**Screening crystals that contain platinum for a target density**

This section follows a search through 12 crystals that contain platinum for a density of 9.046 g/cm³, with a tolerance of 0.300 g/cm³, where each candidate was calculated in turn with vdW-DF3-opt2 in Quantum ESPRESSO. For every candidate, the table below gives the mean atomic mass, which was known beforehand.

```
candidate     structure  mean atomic mass (u)
Co2CuPtO4          P2/c                  55.1
VPdPt              Pmmn                 117.5
CoPtO2             R-3m                  71.5
NiPt          CsCl type                 126.9
PtIrSi     half-Heusler                 138.5
Co2CuPtO4          P2/m                  55.1
VPt2               Immm                 147.0
Pt2TeSe2S          P3m1                 118.0
TiPtGe     half-Heusler                 105.2
AlPt3        Cu3Au type                 153.1
PtMo               Pmma                 145.5
TiAlPt2          P4/mmm                 116.3
```

Earlier results for crystals that contain platinum show that those with a higher mean atomic mass mostly have a higher density, and this guided the choice of candidates. For CoPtO2, the first candidate, the calculated density is 11.533 g/cm³. The value is too high, which points to a crystal with a lower mean atomic mass, and Co2CuPtO4 (P2/c), whose mean atomic mass is 55.1 u, yields 9.078 g/cm³. Co2CuPtO4 (P2/c) meets the target with 9.078 g/cm³, close to 9.046 g/cm³, after two runs in all.